## Finding the biaxial strain in the (001) plane at which Cr2CoSe4 (C2/m) reached a chosen density of states near the Fermi level

The question was at which biaxial strain in the (001) plane Cr2CoSe4 (C2/m) would have a density of states near the Fermi level of 0.75 states/eV per atom, to within 0.02 states/eV per atom. Calculations with PBEsol in VASP were used to answer it. We were able to run the calculations at -1.5, 0, +1.5 and +3 % and at no other settings.

The first setting tried was 0 %, and the result was 0.51 states/eV per atom.

The value was below the target. Since one run could not show the direction, a second run was made at +3 %, which gave 0.42 states/eV per atom.

The direction was wrong. A run on the other side, at -1.5 %, gave 0.75 states/eV per atom.

With 0.75 states/eV per atom at -1.5 %, the target was met after three runs.

The table below gives every run that was made, in the order in which it was done.

```
strain (%)  DOS within 0.2 eV of the Fermi level (states/eV per atom)
0                                                                0.51
3                                                                0.42
-1.5                                                             0.75
```